Using PBEsol in GPAW 26.7.0, we look for the biaxial strain in the (001) plane that brings the mean nearest-neighbour distance of AlIn2SbP2 (Imm2) to 2.507 Å, allowing a tolerance of 0.001 Å. Calculations are available only at the following settings: -3, -2, -1 and 0 %.

The search opens with a run at -3 %, which gives 2.499 Å. The current value is too low, and the physics offers a clear guide here: stretching a crystal usually moves its atoms apart. Following this, the search turns to -2 %, where the value is 2.507 Å. That result is close enough to the target, so no further runs are needed. In total the search took two runs.